## Hunting for a particular electron affinity among films with (001) faces

Among 15 films with (001) faces, is there one whose electron affinity comes to 3.80 eV, within 0.20 eV? The electron affinity of each candidate is worked out in turn, using PBE in CP2K. Before any of these values were calculated, the structures were relaxed using PBEsol. For each candidate, the band gap has already been calculated. Those values are as follows.

| candidate | crystal structure | film | band gap (eV) |
|---|---|---|---|
| YNbO4(001) | P2_1 | 10.6 Å | 2.606 |
| Ti2GeSnO8(001) | Immm | 9.8 Å | 1.261 |
| Zr5Si5S4O16(001) | – | 13 Å, S at the surface | 1.352 |
| TaAlO4(001) | C2/m | 6.2 Å | 4.424 |
| CaMgO4(001) | P2_1/c | 7.8 Å | 3.076 |
| NbNO(001) | P2_1/c | 5.1 Å | 1.689 |
| MgS(001) | – | 10 Å, Mg at the surface | 2.845 |
| MgTi2O5(001) | Cmcm | 10.0 Å | 2.211 |
| SnO2(001) | Pa-3 | 5.1 Å | 1.082 |
| OsSe2(001) | Pa-3 | 8.9 Å | 0.267 |
| Sc2TaNbO8(001) | Immm | 3.4 Å | 2.164 |
| AlGaO3(001) | C2/m | 16.7 Å | 1.933 |
| ScNbO4(001) | P2/c | 10.1 Å | 3.063 |
| LaTaO4(001) | P2_1/c | 7.6 Å | 4.069 |
| HfSe2(001) | P2_1/c | 12.9 Å | 0.984 |

Among films with (001) faces, a larger band gap has usually gone together with a smaller electron affinity. That pattern steers the search.

For AlGaO3(001), the first crystal calculated, the electron affinity is 4.85 eV. To bring the value down, the next choice has a larger band gap: YNbO4(001), at 2.606 eV, giving 0.89 eV. Joining the last two results with a straight line gives a band gap of about 2.111 eV for the target, and among the remaining crystals Sc2TaNbO8(001) (2.164 eV) lies nearest. Its result is 4.21 eV. A straight line through the last two results puts the target at a band gap of about 2.219 eV. The nearest of the remaining candidates is MgTi2O5(001), at 2.211 eV, and it gives 3.92 eV. With 3.92 eV, MgTi2O5(001) hits the target of 3.80 eV, after four runs in total.